# Search over pressure for a chosen mean nearest-neighbour distance of MgZn3O4 (Cm)

Goal: a mean nearest-neighbour distance of 1.9272 Å for MgZn3O4 (Cm), within 0.0010 Å, by adjusting the pressure. All runs use LDA in SIESTA. Only the following settings can be used for a run: 0, 2.5, 5 and 7.5 GPa.

I start at 0 GPa, which gives 1.9458 Å. So far the result has been too high. Pressure usually brings the atoms closer together, which is why I chose 2.5 GPa for the next run. The result was 1.9360 Å. From the last two runs, a linear estimate gives roughly 4.7 GPa. I use 5 GPa, as close as the settings allow, and get 1.9267 Å. That is within the tolerance, so the search stops here.

I collect all of the runs in the following table, in the order in which they were made.

| pressure (GPa) | mean nearest-neighbour distance (Å) |
|---|---|
| 0 | 1.9458 |
| 2.5 | 1.9360 |
| 5 | 1.9267 |